# Screening crystals that contain lead for a target formation energy

One by one, 12 crystals that contain lead can be calculated with SevenNet-l3i5 in SevenNet. The question is which of them has a formation energy of -0.514 eV/atom, within 0.100 eV/atom.

The mean atomic mass of every candidate is already known and listed below.

| candidate | structure | mean atomic mass (u) |
|---|---|---|
| TaSnPbC | P3m1 | 129.72 |
| ZrTi2Pb3O9 | P-3m1 | 63.50 |
| Si3Pb4C | P3m1 | 115.63 |
| TiSnPb2O6 | R3m | 67.70 |
| CaSn2PbO6 | Fm-3m | 58.07 |
| ZnHgPb6S8 | P2/m | 110.35 |
| BaSrHfPbO6 | F-43m | 70.66 |
| Cr3NiPb4 | P-3m1 | 130.44 |
| CdFeCoPb | P4mm | 108.60 |
| BaZr2PbO6 | Amm2 | 62.30 |
| Zr2HfPb3O9 | P4/mmm | 75.10 |
| BaTiSnPbO6 | Aem2 | 60.71 |

Within crystals that contain lead, earlier results link a higher mean atomic mass to a higher formation energy in most cases. That link steers the choice.

We begin with TiSnPb2O6. Its formation energy comes out as -1.831 eV/atom. The value is below the target, so the next choice is ZnHgPb6S8, with a higher mean atomic mass of 110.35 u, and it gives -0.469 eV/atom. That is close enough to the target to end the search, after two runs, with this crystal.